Using SevenNet-l3i5 in SevenNet, the Young's modulus is calculated candidate by candidate until one of the 10 crystals of space group R3c comes within 6 GPa of 212 GPa. Listed below is the volume per atom of the candidates, as found in earlier calculations.

```
candidate,volume per atom (Å³)
ZrZnO3,12.19
GdGaO3,11.83
Na3AsSe3,26.48
RuBiO3,12.80
TiAlO3,9.73
MnSnO3,12.33
Au3AsSe3,24.72
ZrNiO3,11.72
HfMnO3,12.34
NiSnO3,11.41
```

Among crystals of space group R3c, a larger volume per atom has mostly gone with a lower Young's modulus in earlier results, and the search uses this as a guide.

The first candidate is Au3AsSe3, and its Young's modulus comes out as 26 GPa. Too low. The search turns to TiAlO3, whose volume per atom of 9.73 Å³ is smaller, and finds 212 GPa. With this result, the search has found its crystal.